Calculations with PET-MAD-S 1.6 in UPET are performed on one candidate at a time to find which of 16 crystals of space group Pm that contain nitrogen has a Debye temperature of 701.9 K, within 20.0 K. Earlier calculations provide the volume per atom for each candidate, as summarized below.

```json
[
  {"candidate": "YScAl4N6", "volume per atom (Å³)": 10.50},
  {"candidate": "LuSbPNF2", "volume per atom (Å³)": 17.96},
  {"candidate": "ZrHf3Si2N2", "volume per atom (Å³)": 14.90},
  {"candidate": "Y2ScAl2In3N8", "volume per atom (Å³)": 11.81},
  {"candidate": "Li2SeC2SN2", "volume per atom (Å³)": 21.89},
  {"candidate": "Zr2As3S12N", "volume per atom (Å³)": 25.18},
  {"candidate": "SiC3N4", "volume per atom (Å³)": 7.42},
  {"candidate": "Ca12As3PN4", "volume per atom (Å³)": 21.18},
  {"candidate": "TiSi2Ge3N8", "volume per atom (Å³)": 11.89},
  {"candidate": "Hf2TaCN2", "volume per atom (Å³)": 11.55},
  {"candidate": "Hf3Si3N8", "volume per atom (Å³)": 13.16},
  {"candidate": "ZrHfTiRuN4", "volume per atom (Å³)": 10.69},
  {"candidate": "Al2Ga3InN6", "volume per atom (Å³)": 11.68},
  {"candidate": "Al6In2As5N3", "volume per atom (Å³)": 18.31},
  {"candidate": "Al5GaIn2As5N3", "volume per atom (Å³)": 18.44},
  {"candidate": "HfSi2Ge2SnN8", "volume per atom (Å³)": 13.04}
]
```

For crystals of space group Pm that contain nitrogen, it is known from earlier results that the Debye temperature is mostly lower where the volume per atom is larger. This relation served as a guide in the search.

For Li2SeC2SN2, the first crystal calculated, the Debye temperature comes out as 213.1 K. The value is too low, and HfSi2Ge2SnN8, having a smaller volume per atom of 13.04 Å³, is therefore examined. It gives 373.2 K. This result is too low, so a crystal with a smaller volume per atom is taken next: SiC3N4, with a volume per atom of 7.42 Å³. It gives 1334.1 K. The last two results, joined by a straight line, indicate a volume per atom of approximately 11.12 Å³. The candidate closest to this, ZrHfTiRuN4 (10.69 Å³), gives 567.4 K. Linear estimation based on the previous two results points to a volume per atom of about 10.12 Å³. Accordingly, YScAl4N6, with 10.50 Å³, is calculated next, giving 711.5 K. The target of 701.9 K is reached within the tolerance, and the search was completed after five runs with this crystal.